Question: at which biaxial strain in the (0001) plane does the density of states near the Fermi level of NaMo6Se8 (R-3) reach 0.966 states/eV per atom, within 0.010 states/eV per atom? Calculations with GFN1-xTB in tblite are used to answer it. Runs are available only at -2.4, -1.2, 0, +1.2 and +2.4 %.

The first run, at 0 %, gives 0.911 states/eV per atom. A second point is needed to find the direction, as the value is too low. At +2.4 % it is 1.014 states/eV per atom. On a linear estimate the target lies at about +1.3 %. Running at the nearest available setting, +1.2 %, yields 0.965 states/eV per atom. This lies within tolerance of the target of 0.966 states/eV per atom, and the search ends after three runs.